For ZnSiN2 (R3m), the biaxial strain in the (0001) plane was sought at which the volume per atom equals 11.03 Å³ to within 0.01 Å³, using MACE 0.3.16 with MACE-MPA-0. Only the settings 0, +0.5, +1 and +1.5 % can be used for the runs.

Starting at 0 % gave 10.86 Å³.
It is known that stretching a crystal usually gives it more volume. Because the current value is too low, +0.5 % was chosen next, and it yielded 10.95 Å³.
From a straight line through the last two points, the target is expected at approximately +0.94 %, so the nearest available setting, +1 %, was used next, giving 11.03 Å³.
With this result inside the tolerance, the search was concluded after three runs.

The sequence of runs is reproduced in the table that follows.

| strain (%) | volume per atom (Å³) |
|---|---|
| 0 | 10.86 |
| 0.5 | 10.95 |
| 1 | 11.03 |